This search varies the thickness of a film with (10-10) faces for AlAs (wurtzite). The target is an ionisation energy of 5.343 eV, give or take 0.009 eV. The calculations use PBE in VASP. The settings available for runs are 3.5, 7, 10.5 and 14 Å, and no others.

We start at 14 Å. The result is 5.315 eV.

The first run sat at the edge of the available settings. Its value came out too low. All remaining candidates lie on one side, and 10.5 Å is next. It yields 5.337 eV.

The tolerance is met, so the search ends. It took two runs in total.